We want a formation energy of -0.1975 eV/atom for Ga7Sb3As4 (R3), within 0.0020 eV/atom. The setting to change is the share of As replaced by P. All runs are PBEsol calculations in CP2K. The choice is limited to 0, 25, 50 and 75 %. A run at a setting in between is not possible.

At 50 %, the first run gives -0.2178 eV/atom. Too low. With only one point, the direction is unclear. A run at 0 % gives -0.1976 eV/atom. The value matches -0.1975 eV/atom within the tolerance, and no further run is needed.